We want to find the biaxial strain in the (001) plane at which MgCdCu4Si2Se8 (Pm) has a minimum direct gap of 0.861 eV, within 0.010 eV. The runs are done with PBE, using SIESTA. The crystal structures were relaxed beforehand with PBEsol. It is worth stating the constraint explicitly: the only settings available for runs are -2, -1, 0, +1 and +2 %.

The first calculation is done at 0 %. It gives 0.755 eV. The result lies below the target, and one run alone does not tell us the direction. At −2 % we get 0.860 eV. That meets the tolerance, and we can stop after two runs.